The share of Mg replaced by Cd that brings the lattice parameter b of MgTe (R3m) to 4.582 Å ± 0.001 Å is sought, using PBEsol in the unnamed plane-wave code. Runs are possible only at 0, 16.7, 66.7, 83.3 and 100 %.

The first run, at 0 %, gives 4.560 Å. The opening run at the end of the available range fell short of the target. With one side excluded, 66.7 % is tried next. It gives 4.582 Å. This is close enough to 4.582 Å. The search is complete.